The aim was to find which of 14 films that contain hafnium had an electron affinity of 4.23 eV, within 0.20 eV. The electron affinity was calculated for one candidate at a time with LDA in Quantum ESPRESSO 7.5. For reference, the candidates' band gaps from earlier calculations were as follows.

| candidate | crystal structure | film | band gap (eV) |
|---|---|---|---|
| Li2HfO3(100) | C2/m | 9.3 Å | 4.21 |
| HfSiO4(010) | Cmmm | 12.9 Å | 1.60 |
| Hf3Ti2O10(100) | – | 9 Å, Ti at the surface | 1.55 |
| Sr2HfTiO6(100) | I4/m | 5.5 Å | 3.64 |
| HfTiO4(100) | I-4m2 | 5.8 Å | 2.57 |
| Zr2Hf3O10(100) | – | 9 Å, Zr at the surface | 2.99 |
| ZrHfNi2Sn2(11-20) | R3m | 4.2 Å | 0.30 |
| HfO2(100) | P4_2/nmc | 14.1 Å | 3.80 |
| HfSnO4(100) | Cmmm | 6.7 Å | 1.78 |
| Zr2HfS6(11-20) | P-3m1 | 7.0 Å | 0.67 |
| ZrHfO4(010) | Pmmn | 7.1 Å | 3.45 |
| Hf3Sn2O10(100) | – | 9 Å, Sn at the surface | 0.48 |
| Hf3TiO8(010) | Immm | 10.0 Å | 2.22 |
| CaHfO2F2(11-20) | R3m | 7.3 Å | 4.73 |

Among films that contain hafnium, a larger band gap had mostly gone with a smaller electron affinity in earlier results. The search used this as a guide, within films that contain hafnium only.

The first calculation, for CaHfO2F2(11-20), returned 1.62 eV.

Since the value fell short of the target, HfTiO4(100) was chosen for its smaller band gap of 2.57 eV. Its result was 4.34 eV.

After two runs, HfTiO4(100) gave 4.34 eV, meeting the target of 4.23 eV.